### Screening films with (11-20) faces for a given ionisation energy

Among 16 films with (11-20) faces, a crystal with an ionisation energy of 5.477 eV is sought, with a tolerance of 0.100 eV. Each candidate is calculated in turn, using HSE06 in VASP. Earlier calculations give the band gap of every candidate. These values are collected in the table below.

```
candidate          crystal structure    film  band gap (eV)
MgS(11-20)                  wurtzite  18.1 Å            4.5
KZnP(11-20)                 P6_3/mmc   8.1 Å            2.1
MgZn2P2(11-20)                 P-3m1   5.9 Å            1.3
Mg3N2(11-20)                    R-3c   5.4 Å            1.0
ZnTe(11-20)                   P6_422  11.4 Å            1.2
InBiO3(11-20)                    R3c  11.7 Å            3.7
In2S3(11-20)                    R-3c   9.9 Å            1.5
SrGeTeO6(11-20)                 P312   7.6 Å            3.5
SrTa2O6(11-20)                 P-31m  10.6 Å            5.8
InHgPSe(11-20)                   R3m  12.6 Å            1.4
RbGaSbH(11-20)                  P3m1  10.9 Å            2.0
ZnAlAsSe(11-20)                  R3m   6.0 Å            1.8
ZnSe(11-20)                      R3m  10.0 Å            2.9
CuScO2(11-20)                   R-3m   9.6 Å            3.6
ZnAl4As4Se(11-20)                R3m   6.0 Å            1.0
Ga4CdSb4S(11-20)                 R3m   4.3 Å            1.8
```

The choice of candidates rests on earlier results for films with (11-20) faces. In these, the ionisation energy is mostly higher where the band gap is larger. The search starts with Mg3N2(11-20), which gives 3.211 eV. Being below the target, this calls for a candidate with a larger band gap. SrGeTeO6(11-20), at 3.5 eV, gives 7.865 eV. A straight line through the last two points indicates a band gap of about 2.2 eV, and KZnP(11-20), whose band gap of 2.1 eV is the nearest among the rest, returns 4.174 eV. A straight line through the last two results puts the target at a band gap of about 2.6 eV. Of the crystals left, ZnSe(11-20) comes nearest (2.9 eV) and gives 6.386 eV. The search closes here without a result. The rule that guided it, applied to the values obtained, calls for a band gap from 2.1 eV to 2.9 eV. No untried candidate lies in that range. Of the crystals computed, ZnSe(11-20) came closest, with 6.386 eV.